### Finding a crystal with a wanted Debye temperature among crystals that contain manganese

Which of the 15 crystals that contain manganese reaches a Debye temperature of 270.9 K, within 10.0 K? We answer this by calculating candidates one at a time with PET-OMat-S in UPET.

The table below lists the mean nearest-neighbour distance of each candidate, taken from earlier calculations.

```
candidate    structure  mean nearest-neighbour distance (Å)
Na4MnNiCl8        P2/m                                2.571
ZrTi2MnO6           R3                                2.028
MnGaPtOs           R3m                                2.651
Mn2Ni           I4/mmm                                2.485
MgMn3C           Pm-3m                                2.106
MnInNiCu        P4/mmm                                2.636
MnCoPt6         P4/mmm                                2.749
Mn2Co2Ni3Pd       Pmm2                                2.499
MnCoNi            P3m1                                2.431
Mn3CuAg2          P3m1                                2.653
ZrMnOsMo         I-4m2                                2.729
Mn2FeGe           Ama2                                2.488
Nb2MnCo3      P6_3/mmc                                2.509
LiMnSnO4        Pmc2_1                                1.974
Ti2MnIr         P4/mmm                                2.606
```

Earlier results for crystals that contain manganese show that those with a larger mean nearest-neighbour distance mostly have a lower Debye temperature. We use this to guide the choice of candidates.

We started with Ti2MnIr, which gives 428.2 K. Since the value is too high, we picked MnCoPt6, which has a larger mean nearest-neighbour distance of 2.749 Å. The result is 277.5 K. With this value inside the tolerance, the search is complete and this crystal is the answer.